Strain along [111] under uniaxial stress as a control on the transverse strain of Ni (fcc)

Which strain along [111] under uniaxial stress gives Ni (fcc) a transverse strain of -0.152 %, within 0.040 %, is the question here, and calculations with MACE-MPA-0 in MACE settle it. Runs are available at -1.5, -0.75, +0.75 and +1.5 % and at no other settings.

The search starts at -1.5 %, where the result is 0.381 %.

The search now has a value that is too high. Because a crystal that is stretched in one direction usually shrinks across it, it turns to +0.75 %, and this run produces -0.175 %. This meets the target of -0.152 % within the tolerance, so no further runs are needed.